### Searching among crystals of space group P2_1/m for a given transverse speed of sound

Worked exercise: from a list of 12 crystals of space group P2_1/m, identify one with a transverse speed of sound of 2.036 km/s, give or take 0.070 km/s. The calculations use PET-MAD-S 1.6 in UPET and are done one by one. For each candidate the volume per atom has been calculated before, and the values are listed in the table.

| candidate | volume per atom (Å³) |
|---|---|
| TiIrSi2 | 14.133 |
| ZrHfTiN3 | 11.135 |
| Ba2BrClF2 | 24.492 |
| BaSeO3 | 17.449 |
| TiSnO3 | 14.641 |
| Ba2ZnAsN | 25.998 |
| Si5Sn | 22.301 |
| Al2AsP | 22.452 |
| Th2BrN2Cl | 20.595 |
| Ti2AlCu | 15.193 |
| CdSb2 | 28.401 |
| PdPtSi2 | 14.959 |

Earlier results for crystals of space group P2_1/m show that those with a larger volume per atom mostly have a lower transverse speed of sound. We use this to guide the choice.

The first candidate is ZrHfTiN3, whose transverse speed of sound comes out at 3.938 km/s.

To bring the value down, we move to Ba2BrClF2, whose volume per atom of 24.492 Å³ is larger. Its result is 1.988 km/s.

So this is the crystal we were seeking, and no further candidates need be examined.